Task: determine the pressure for which the lattice parameter a of BaTi2SnS6 (P4/mmm) equals 4.7840 Å to within 0.0020 Å, using PBE calculations in VASP 6.6.1. Restrict the search to 0, 0.5, 1 and 2 GPa, since these are the only settings at which runs can be carried out.

A first calculation at 0 GPa yields 4.8049 Å. The value so far is too high. Since pressure usually shortens the lattice parameters, the next setting to try is 1 GPa, which gives 4.7835 Å.

That is close enough to the target, so we stop here. Interpolation between the runs puts the exact value of 4.7840 Å at about 0.977 GPa.